At which biaxial strain in the (11-20) plane does the volume per atom of SiGe (R3m) come to 22.326 Å³, within 0.030 Å³? Calculations with PET-OMat-S in UPET 0.3.1 give the answer. Results can be looked up for the settings -0.5, 0, +0.5 and +1 %, but not for any intermediate setting.

Starting at 0 %, we obtain 21.978 Å³.
Given that the value is too low and that stretching a crystal usually gives it more volume, the appropriate next setting is +0.5 %. It yields 22.148 Å³.
The last two runs, joined by a straight line, point to about +1.02 %. The nearest available setting is +1 %. It gives 22.324 Å³.
With this result the target of 22.326 Å³ is met, and the search ends.

The table below lists every run described above, in the order in which it was made.

```
strain (%)  volume per atom (Å³)
0                         21.978
0.5                       22.148
1                         22.324
```